Setting the product of resistivity and mean free path of ScAs (rock salt) by adjusting the biaxial strain in the (001) plane

The question here is at which biaxial strain in the (001) plane the product of resistivity and mean free path of ScAs (rock salt) reaches 35.23 ×10⁻¹⁶ Ω m², to within 0.30 ×10⁻¹⁶ Ω m². We answer it with PBE calculations in VASP 6.6.1. For the structures, we used geometries relaxed with PBEsol. We can run calculations at -2.4, -1.2, 0, +1.2 and +2.4 % and at no other settings.

We start at +1.2 %, which gives 40.12 ×10⁻¹⁶ Ω m². This is above the target. With only one point, the direction is not yet clear, so we try +2.4 % next, which gives 41.60 ×10⁻¹⁶ Ω m². On a straight line through the two most recent points, the target would be met at about -2.8 %. The closest available setting, -2.4 %, gives 34.76 ×10⁻¹⁶ Ω m². With the target bracketed by the runs at -2.4 % and +1.2 %, a run at 0 % in between follows. It gives 38.08 ×10⁻¹⁶ Ω m². The runs at -2.4 % and 0 % lie on either side of the target, so the next one is at -1.2 %, between them, giving 36.07 ×10⁻¹⁶ Ω m². Since -2.4 % and -1.2 % are next to each other among the settings and the target of 35.23 ×10⁻¹⁶ Ω m² lies between their results, there is nothing further to try. Neither is within the tolerance. The nearer result is 34.76 ×10⁻¹⁶ Ω m², for -2.4 %, and a straight line between the two reaches the target at about -2.0 %.